We want to find the biaxial strain in the (001) plane at which the maximum atomic spin moment of FeCoTe2 (Imm2) reaches 1.743 μB, within 0.009 μB. To answer this, we run calculations with PBEsol in the unnamed plane-wave code. The calculations are possible at -1.2, 0, +1.2 and +2.4 % and at no other setting.

At +1.2 %, our first run yields 1.673 μB. This is too low, and one run does not show which way to move, so we make a second run at +2.4 %. It gives 1.738 μB. At +2.4 % we obtain 1.738 μB, which matches the target of 1.743 μB within the tolerance, after two runs in total.